## Finding the pressure that gives HfSi3GeSnN8 (Pm) a chosen change in volume per atom

For HfSi3GeSnN8 (Pm), the question is at which pressure the change in volume per atom reaches -4.142 %, within 0.200 %. Calculations with PET-MAD-S 1.6 in UPET answer it one run at a time. The calculations can only be carried out at a fixed set of settings, namely 1.5, 3, 4.5 and 6 GPa.

Starting at 3 GPa, the calculation returns -2.204 %. The value is above the target, but from one run we cannot yet tell which way the setting should change. A second run at 6 GPa gives -4.192 %. The target of -4.142 % has now been reached closely enough, and the search finishes after two runs. An interpolation between the runs suggests that the value would be exactly -4.142 % at about 5.92 GPa.